## Finding the strain along [0001] under uniaxial stress at which WMoN2 (P-3m1) reaches a target volume per atom

The goal is a volume per atom of 10.107 Å³ for WMoN2 (P-3m1), within 0.005 Å³, by adjusting the strain along [0001] under uniaxial stress. The runs below were done with PET-OMat-S in UPET. Only the following settings can be run: -1, -0.5, 0, +0.5 and +1 %.

The first run, at 0 %, gives 10.124 Å³. Here it helps to recall that stretching a crystal usually gives it more volume. The value is currently too high, so the next run uses -1 % and gives 10.082 Å³. From a straight line through the two most recent results, the target should be at about -0.40 %. The run at -0.5 %, as close as possible to that, gives 10.104 Å³. That falls within the tolerance around the target, which ends the search.